For WMo2 (C2/m), we look for the biaxial strain in the (001) plane at which the volume per atom equals 15.55 Å³ within 0.04 Å³. Each run uses EAM in LAMMPS. The calculations cover only the settings -2, -1, 0, +1 and +2 %.

A first calculation at 0 % returns 15.80 Å³. So far the value is too high. Given that stretching a crystal usually gives it more volume, the search turns to −1 %, where the calculation yields 15.62 Å³. The last step goes the right way but not far enough, so we move on to −2 %. It gives 15.43 Å³. Both −2 % and −1 %, two adjacent settings, miss the tolerance, although their results enclose the target 15.55 Å³. The best available choice is −1 %, with 15.62 Å³. Linear interpolation between the two results gives about −1.4 % as the point where the target lies.